Here we want to know what biaxial strain in the (110) plane brings the density of CdCu2GeSe4 (I-42m) to 5.706 g/cm³, within a tolerance of 0.010 g/cm³. Each step is a calculation with r2SCAN using VASP 6.6.1. Keep in mind that runs can only be done at the following settings: -1.5, -0.75, 0, +0.75 and +1.5 %.

At +1.5 %, the first run comes out at 5.539 g/cm³. So far the value is too low. Since stretching a crystal usually lowers its density, the next setting should lie on the side this points to, so we try 0 %. It gives 5.638 g/cm³. Next, we draw a straight line through the last two points. It meets the target near −1.03 %, so we run at −0.75 %, the closest setting, and get 5.688 g/cm³. Right direction, not far enough. So the next setting is −1.5 %, and the result is 5.738 g/cm³. Neighbouring settings −1.5 % and −0.75 % bracket the target of 5.706 g/cm³, yet neither comes within the tolerance, so no setting works here. Of the two, −0.75 % comes closest, giving 5.688 g/cm³. Drawing a straight line between the two results, we would reach the target at about −1.02 %.